Here we look for a crystal with a mean nearest-neighbour distance of 2.423 Å, within 0.010 Å, among 10 crystals that contain palladium. One candidate at a time is calculated with PET-OMat-S using UPET 0.3.1.

To guide the choice, the table below gives the known mean atomic mass for every candidate.

```
candidate,structure,mean atomic mass (u)
PdIrGe2,Pmc2_1,110.97
Cu3Au4PdSn4,C2/m,129.98
Fe2NiPd5,I4/mmm,87.81
PdRuSi,Amm2,78.52
Zn2AuPd,Heusler,108.54
Mn2Co2Ni3Pd,Pmm2,63.78
Ni2Pd2Ir4Si5Ge3,Pm,91.09
Lu2InPd2,P4/mbm,135.52
NiPdRu2Si8,P2/m,49.33
Pd6SiGe2,P-6,90.21
```

Among crystals that contain palladium, those with a higher mean atomic mass have mostly shown a larger mean nearest-neighbour distance in earlier results. That rule guides the choice here.

First on the list is PdIrGe2, which gives a mean nearest-neighbour distance of 2.496 Å.

That is too high, so next is a crystal with a lower mean atomic mass: Ni2Pd2Ir4Si5Ge3, at 91.09 u. It gives 2.419 Å.

That value is close enough to the target of 2.423 Å, and this crystal is the one the search was after. It took two runs.